## Finding a crystal with a chosen density of states near the Fermi level among films that contain hafnium

I want to find, among 9 films that contain hafnium, one with a density of states near the Fermi level of 0.9 states/eV per atom, within 0.1 states/eV per atom. I compute the candidates one after another with r2SCAN in the unnamed plane-wave code. For each candidate the mean nearest-neighbour distance is available from earlier calculations and is listed here.

```
candidate          crystal structure                     film  mean nearest-neighbour distance (Å)
Hf2In5(100)                   P4/mbm                   15.3 Å                                 2.99
ScZrHf2Si4(100)                    –  11 Å, Sc at the surface                                 2.60
Hf2TiCN2(010)                   Imm2                    9.0 Å                                 2.14
Zr13Hf2O10(10-11)                  –  12 Å, Hf at the surface                                 2.18
HfTaNbC3(010)                   Imm2                    6.7 Å                                 2.19
Hf4ZnCuPt2(110)                    –   9 Å, Zn at the surface                                 2.77
Hf4CdAu(110)                       –   9 Å, Cd at the surface                                 2.87
ScHfCu2(110)                  P4/mmm                    4.5 Å                                 2.57
HfC(110)                   rock salt                    6.6 Å                                 2.15
```

Guide for the search: among films that contain hafnium, earlier results show that a larger mean nearest-neighbour distance mostly comes with a higher density of states near the Fermi level.

The first candidate is Hf2TiCN2(010), which gives 0.2 states/eV per atom.

Since the result falls short of the target, I choose Hf4ZnCuPt2(110), with a larger mean nearest-neighbour distance of 2.77 Å. It yields 0.9 states/eV per atom.

The result is close enough to 0.9 states/eV per atom, so this crystal is my answer.